## Finding the biaxial strain in the (001) plane that gives ZnBe5O6 (Cm) a chosen volume per atom

The question here is at which biaxial strain in the (001) plane the volume per atom of ZnBe5O6 (Cm) comes within 0.020 Å³ of 8.060 Å³. I answered it with PBE calculations in VASP 6.6.1. Calculations are possible at -1, 0, +1 and +2 % only, and at no other setting.

The first run, at 0 %, gives 7.823 Å³. The current value is too low. From physics, stretching a crystal usually gives it more volume. The next setting is therefore +1 %, and there the value is 7.939 Å³. The linear estimate from the last two runs is about +2.0 %. I used +2 %, the nearest setting available, and it gives 8.055 Å³. This is within the tolerance, so I ended the search here.